Crystals of space group Cmcm that contain oxygen: finding a match for a target longitudinal speed of sound

Goal: find, among 8 crystals of space group Cmcm that contain oxygen, a crystal with a longitudinal speed of sound of 2.80 km/s, within 0.08 km/s. We run PBEsol in Quantum ESPRESSO on one candidate at a time.

For each candidate, the mean nearest-neighbour distance is already known from earlier calculations, as shown in the table.

```
candidate	mean nearest-neighbour distance (Å)
CdSO4	1.61
LiNbO3	1.90
VGaO4	1.75
MgSO4	1.57
VAlO4	1.74
CsLiO	2.13
ScVO4	1.77
VInO4	1.78
```

Here's a helpful pattern: among crystals of space group Cmcm that contain oxygen, the mean nearest-neighbour distance and the longitudinal speed of sound tend to move in opposite directions. A larger mean nearest-neighbour distance mostly means a lower longitudinal speed of sound.

Our first calculation is for VAlO4, and it gives 7.55 km/s. Since the result is above the target, we pick CsLiO with its larger mean nearest-neighbour distance of 2.13 Å. That gives 2.81 km/s. That's within the tolerance of the target, so we have found our crystal.